Finding the pressure at which WSi2 (I4/mmm) attains a chosen basal-plane product of resistivity and mean free path

The aim here is to find at which pressure the basal-plane product of resistivity and mean free path of WSi2 (I4/mmm) comes to 52.4 ×10⁻¹⁶ Ω m², within 0.1 ×10⁻¹⁶ Ω m². I answer this with PBEsol calculations in the unnamed code. Calculations can be carried out only at the following settings: 0, 2, 4 and 6 GPa.

The first run, at 0 GPa, gave 52.8 ×10⁻¹⁶ Ω m².

Starting from an extreme setting gave a value that was too high. With every remaining setting on one side, 2 GPa was tried next, and the result was 52.2 ×10⁻¹⁶ Ω m².

Neither 0 GPa nor 2 GPa brought the result within the tolerance, although these adjacent settings bracket the target of 52.4 ×10⁻¹⁶ Ω m². The best of the two is 2 GPa, at 52.2 ×10⁻¹⁶ Ω m². By linear interpolation, the target would be met at approximately 1.3 GPa.